Goal: find a crystal among 13 crystals that contain cobalt with a minimum optical phonon frequency of 108.5 cm⁻¹ ± 6.0 cm⁻¹. Each candidate gets its own HSE06 run in the unnamed code. For each candidate, the mean nearest-neighbour distance from earlier calculations is as follows.

```
candidate,structure,mean nearest-neighbour distance (Å)
AlFeCo2,Heusler,2.461
CrCo2Ge,Heusler,2.463
AlCo2Ge2,P-3m1,2.357
Al4CoNi2Cu,Pmmm,2.472
CoSn,NiAs type,2.552
Nb5Co4W,P4/mmm,2.649
Al3Co4Si,R3,2.295
CoNi3,Cu3Au type,2.501
Al4Co2CuRu,I4/mmm,2.443
CoAg3,Cu3Au type,2.866
CoGe2,fluorite,2.414
CoPtSi,half-Heusler,2.357
LiCo2Ge,Heusler,2.388
```

Among crystals that contain cobalt, a larger mean nearest-neighbour distance has mostly gone with a lower minimum optical phonon frequency in earlier results, so the search uses that as a guide. Starting with AlCo2Ge2, the calculated minimum optical phonon frequency is 158.0 cm⁻¹. Too high. Going to a larger mean nearest-neighbour distance, I picked Al4CoNi2Cu (2.472 Å), which gives 110.3 cm⁻¹. That is the one. Finished after two runs.